Adjusting pressure to reach a chosen lattice parameter a in Ru (hcp)

The task was to determine at which pressure Ru (hcp) has a lattice parameter a of 2.696 Å to within 0.002 Å. I answered it with PBE runs in VASP. In this setup, runs are possible only at 0, 4, 8 and 16 GPa.

I started at 4 GPa and obtained 2.708 Å. The value so far is too high. Since pressure usually shortens the lattice parameters, I moved to 8 GPa, which gave 2.697 Å. The result lies within the tolerance of the target, so no further runs are needed.